The target was a band gap of 1.617 eV, within 0.100 eV. The candidates were 10 crystals that contain caesium. I calculated one at a time, with revPBE in FLEUR. Before these runs, the structures were relaxed with a different method, PBEsol.

The mean atomic mass is already known for every candidate. Here it is:

| candidate | structure | mean atomic mass (u) |
|---|---|---|
| Cs3Rb5O4 | Cm | 74.2 |
| CsTiTlF6 | P3m1 | 55.5 |
| CsGeI2Br | P4/mmm | 107.8 |
| CsGeI2Cl | P4/mmm | 99.0 |
| Cs2O | R-3m | 93.9 |
| CsGeI2F | P4/mmm | 95.7 |
| Cs2NaInCl6 | Fm-3m | 61.6 |
| CsBi2 | cubic Laves | 183.6 |
| Cs2NaSbCl6 | Fm-3m | 62.3 |
| Cs2AgSbCl6 | Fm-3m | 70.8 |

The choice follows a trend seen for crystals that contain caesium: where the mean atomic mass is higher, the band gap is mostly smaller.

I started with Cs2NaSbCl6, which gave 3.125 eV. Too high. Next was CsGeI2Cl, with a higher mean atomic mass of 99.0 u. The result was 0.288 eV. A straight line through the two latest results hits the target at a mean atomic mass of about 81.8 u. The best match left is Cs3Rb5O4, at 74.2 u, and it gave 0.659 eV. That falls short. A crystal with a lower mean atomic mass should help, so I ran Cs2AgSbCl6, whose mean atomic mass is 70.8 u. It gave 1.270 eV. I stopped the search after four runs. We were aiming at 1.617 eV, and the crystal did not turn up. From the results and the search rule, its mean atomic mass should be between 62.3 u and 70.8 u. There is no untried candidate in that range. The nearest result was for Cs2AgSbCl6, at 1.270 eV.